This search looks for the share of S replaced by Se at which the volume per atom of Mo4Te5S3 (Cm) comes to 23.158 Å³, within 0.050 Å³. Each run uses rev-vdW-DF2 in VASP. Only the values 0, 33.3, 66.7 and 100 % can be sampled in the calculations.

We start at 100 %. The result is 23.539 Å³. Run one used the outermost setting, and the value came out too high. The remaining settings are all on one side. The search moved to 66.7 %. This run gave 23.181 Å³. This meets the target of 23.158 Å³ within the tolerance. The search ends.